Which of 8 crystals that contain yttrium has a transverse speed of sound of 3.83 km/s, within 0.07 km/s? We calculate the transverse speed of sound with SevenNet-l3i5 in SevenNet, one candidate at a time.

For all candidates, the mean atomic mass is known in advance:

```
candidate	structure	mean atomic mass (u)
YAlO3	cubic perovskite	32.8
YScAl2O6	P2_1/c	28.4
La5YO9	P3m1	61.8
LuY2ScO6	R3	49.4
LaYScAlO6	R3	39.6
YSc2In2N5	P1	47.8
Y2TaNbO8	C2	48.3
YNiSb	half-Heusler	89.8
```

Among crystals that contain yttrium, a higher mean atomic mass has mostly gone with a lower transverse speed of sound in earlier results. This guides which candidate to try next. Starting with LuY2ScO6, we obtain 3.47 km/s. The result is too low. Going to a lower mean atomic mass leads us to YSc2In2N5 (mean atomic mass 47.8 u), with a result of 3.79 km/s. That is within the tolerance, so the search ends with this crystal.